**Tuning the mean nearest-neighbour distance of Ga2SeS (P6_3mc) by biaxial strain in the (0001) plane**

Which biaxial strain in the (0001) plane gives Ga2SeS (P6_3mc) a mean nearest-neighbour distance of 2.380 Å? The tolerance is 0.001 Å. Runs with r2SCAN+D4 in VASP 6.6.1 settle this. Each run must use one of the settings -1.5, -1, -0.5 and 0 %.

At -1 % the result is 2.383 Å.

The value so far is too high. It is known that stretching a crystal usually moves its atoms apart. The next setting is chosen on the side this points to. That setting is -1.5 %. It gives 2.378 Å.

No available setting meets the target of 2.380 Å. The two neighbouring settings -1.5 % and -1 % bracket it. Both results fall outside the tolerance. The nearest is -1.5 %, which gives 2.378 Å. Linear interpolation puts the target near -1.30 %.